Picking out one of the crystals that contain copper by its density

Let's find which of 14 crystals that contain copper reaches a density of 8.0 g/cm³, within 0.2 g/cm³. The density of each candidate comes from PET-MAD-S 1.6 in UPET, one at a time. What we already know for every candidate is the mean atomic mass, listed here.

| candidate | structure | mean atomic mass (u) |
|---|---|---|
| AlGaCu2O4 | P-3m1 | 36 |
| ZrZnCu2S4 | I-42m | 51 |
| In2CuSn | P2_1/m | 103 |
| ZnCuAs | half-Heusler | 68 |
| CoNi4Cu5 | P-6m2 | 61 |
| Cu2AgSb | F-43m | 89 |
| ZnCu | CsCl type | 64 |
| AlCuAg4 | Pm | 87 |
| InCu4Sn | F-43m | 81 |
| Ba2LuCu3O6 | P4/mmm | 61 |
| CuPN2 | I-42d | 31 |
| Al8Cu3Ru | C222 | 42 |
| Ba2Tl2CuO6 | Cmce | 77 |
| Mg2Cu5 | I4/mmm | 52 |

The choice is guided by earlier results for crystals that contain copper, in which a higher mean atomic mass mostly came with a higher density.

1. The first candidate is Al8Cu3Ru, which gives 4.7 g/cm³.
2. The result is below the target, so we pick a crystal with a higher mean atomic mass, namely InCu4Sn at 81 u, and get 9.0 g/cm³.
3. Fitting a straight line through the last two results gives a mean atomic mass near 72 u. We pick ZnCuAs, at 68 u, the nearest one left, and get 6.8 g/cm³.
4. Using a straight line through the two latest results, we'd want a mean atomic mass of about 75 u. Among those left, Ba2Tl2CuO6 is nearest at 77 u, and its result is 8.0 g/cm³.

Since the result is within the tolerance of the target value, this is the crystal we wanted.